The goal here is to find the pressure at which BaSrZr2O6 (P4/mmm) has a band gap of 3.271 eV, within 0.006 eV. We answer this with PBE, using CP2K 2026.2. The runs can only be made at the following settings: 0, 2, 4, 6 and 8 GPa.

A first calculation at 2 GPa yields 3.284 eV.

This is too high, and a single run does not show which way to go. So a second run is made at 6 GPa. It gives 3.333 eV.

The last two runs define a straight line, which crosses the target at about 0.9 GPa. At 0 GPa, the nearest available setting, the result is 3.256 eV.

Since 0 GPa and 2 GPa are neighbours and their results bracket 3.271 eV without either being close enough, no setting satisfies the tolerance. We report 2 GPa as the closest, with 3.284 eV, and note that linear interpolation gives about 1.1 GPa for the target.